Tuning the mean nearest-neighbour distance of AlCu (R-3m) by biaxial strain in the (10-10) plane

Target: mean nearest-neighbour distance of AlCu (R-3m) equal to 2.6073 Å, within 0.0010 Å. The biaxial strain in the (10-10) plane needed is found from PET-MAD-S 1.6 calculations in UPET 0.3.1. Runs are possible only at the following settings: 0, +0.8, +1.6 and +2.4 %.

Starting at 0 %, a value of 2.5806 Å is found. Result so far: too low. It is known that stretching a crystal usually moves its atoms apart. Accordingly, +1.6 % was run next and gave 2.5982 Å. By a straight line through the two latest results, the target lies at about +2.43 %. The run at +2.4 %, nearest to it, gives 2.6076 Å. This falls within the tolerance, so no further settings were tried.